# The biaxial strain in the (001) plane that gives AlGa2As3 (Imm2) a chosen maximum zone-centre phonon frequency without LO shift

This entry records a search for the biaxial strain in the (001) plane at which AlGa2As3 (Imm2) attains a maximum zone-centre phonon frequency without LO shift of 356 cm⁻¹ to within 1 cm⁻¹, using PBEsol in GPAW. Calculations for this entry are available only at -0.8, 0, +0.8 and +1.6 %.

A first calculation at +0.8 % returns 351 cm⁻¹.

The value is too low so far, and with a single data point the direction is not yet known. The second run, at 0 %, comes out at 356 cm⁻¹. This meets the target of 356 cm⁻¹ within the tolerance, and the search is complete.